Search over pressure for a target lattice parameter c in CdGeAs4P2 (P-6m2)

This search looks for the pressure that brings the lattice parameter c of CdGeAs4P2 (P-6m2) to 13.4120 Å within 0.0300 Å. All runs use PBE in CP2K 2026.2. The available settings were limited to 0, 3, 6 and 12 GPa.

The search begins at 0 GPa, with a result of 13.5698 Å.

So far the result is too high, and because pressure usually shortens the lattice parameters, the search moves to 6 GPa. There the calculation gives 13.2636 Å.

The last two runs, joined by a straight line, point to about 3.1 GPa. The run is made at 3 GPa, the nearest available setting, with a result of 13.4056 Å.

Here the target of 13.4120 Å is met within the tolerance, after three runs in total.

All runs described above are listed below in the order in which they were made.

```
pressure (GPa),c (Å)
0,13.5698
6,13.2636
3,13.4056
```